# Search among crystals of space group P-3m1 for a target shear modulus

Which of 13 crystals of space group P-3m1 has a shear modulus of 44 GPa, within 1 GPa? The shear modulus is calculated with PET-OMat-S+D3(BJ) in UPET, one candidate at a time.

From earlier calculations, the mean nearest-neighbour distance is known for each candidate. The values are:

<table>
<tr><th>candidate</th><th>mean nearest-neighbour distance (Å)</th></tr>
<tr><td>HfTiS4</td><td>2.48</td></tr>
<tr><td>ZrHf3Se8</td><td>2.67</td></tr>
<tr><td>In2S3</td><td>2.58</td></tr>
<tr><td>Bi3Te2S</td><td>2.98</td></tr>
<tr><td>Ga2TeSe</td><td>2.52</td></tr>
<tr><td>Gd2O3</td><td>2.31</td></tr>
<tr><td>Mg3As2</td><td>2.65</td></tr>
<tr><td>Mg3P2</td><td>2.56</td></tr>
<tr><td>HfSeS</td><td>2.60</td></tr>
<tr><td>Ga4SeS3</td><td>2.38</td></tr>
<tr><td>Mg3Sb2</td><td>2.86</td></tr>
<tr><td>Mg3Bi2</td><td>2.95</td></tr>
<tr><td>NiO2</td><td>1.87</td></tr>
</table>

The search is guided by earlier results for crystals of space group P-3m1, in which a larger mean nearest-neighbour distance mostly came with a lower shear modulus.

First, Mg3P2 is calculated. Result: 33 GPa. The result falls short of the target. Next comes Gd2O3, whose mean nearest-neighbour distance is smaller at 2.31 Å. Result: 44 GPa. This crystal is the one sought, and the search stops after two runs.